The question is at which pressure the lattice parameter a of Zn6AgAu (R-3m) reaches 4.3925 Å, within 0.0070 Å. Calculations with PET-OMat-S in UPET 0.3.1 answer it. The available settings are limited to 0, 2.5, 5 and 7.5 GPa.

We begin with a run at 7.5 GPa. This gives 4.3437 Å. At this point the value is too low. The relevant fact is that pressure usually shortens the lattice parameters. This points to 5 GPa as the next setting. The run gives 4.3740 Å. Drawing a straight line through the last two results gives about 3.5 GPa for the target. The nearest setting available is 2.5 GPa. It yields 4.4082 Å. Between 2.5 GPa and 5 GPa the result passes the target of 4.3925 Å. Neither of these neighbouring settings lands within the tolerance. There is no further setting between them. The closest is 2.5 GPa, giving 4.4082 Å. Linear interpolation places the target at about 3.6 GPa.